Calculations with PBEsol in Quantum ESPRESSO 7.5 are used to identify the pressure that brings the density of C (diamond) to 3.600 g/cm³, within 0.005 g/cm³. Only the settings 0, 3, 6, 9 and 12 GPa are accessible to calculation.

The search begins at 9 GPa, where the result is 3.624 g/cm³.

It is known that pressure raises the density. As the value at this stage is too high, the search proceeds to 6 GPa, which gives 3.602 g/cm³.

The target is thereby reached within the tolerance, and the search closes after two runs.